We want a crystal with a minimum direct gap of 1.09 eV, to within 0.10 eV, from a list of 9 crystals of space group Imm2. The calculations, with PBEsol in VASP, go one candidate at a time. For each of the candidates, the volume per atom is known from previous calculations:

<table>
<tr><th>candidate</th><th>volume per atom (Å³)</th></tr>
<tr><td>AlGa2N3</td><td>11.06</td></tr>
<tr><td>AlGa2In2P5</td><td>22.17</td></tr>
<tr><td>ZrTiPb2O6</td><td>13.32</td></tr>
<tr><td>Si5Ge</td><td>20.45</td></tr>
<tr><td>BaSi6N8</td><td>11.98</td></tr>
<tr><td>BaCaTi2O6</td><td>12.25</td></tr>
<tr><td>MgHfAl2O6</td><td>9.47</td></tr>
<tr><td>LaScAl2O6</td><td>10.21</td></tr>
<tr><td>GaInCu2O4</td><td>12.29</td></tr>
</table>

For crystals of space group Imm2, earlier results suggest a useful rule: where the volume per atom is larger, the minimum direct gap is mostly smaller. This helps decide which candidate to try. First in line is GaInCu2O4, with a result of 0.61 eV. The last result lies below the target, which calls for a smaller volume per atom. The candidate LaScAl2O6, at 10.21 Å³, yields 3.70 eV. Joining the last two results with a straight line points to a volume per atom near 11.97 Å³. The closest remaining candidate is BaSi6N8, at 11.98 Å³, which yields 3.58 eV. The last result lies above the target, which calls for a larger volume per atom. The candidate BaCaTi2O6, at 12.25 Å³, yields 2.27 eV. After four runs, the search comes up empty. The results point to a volume per atom somewhere between 12.25 Å³ and 12.29 Å³ for the wanted crystal, but no remaining candidate has one there. The nearest was GaInCu2O4, at 0.61 eV.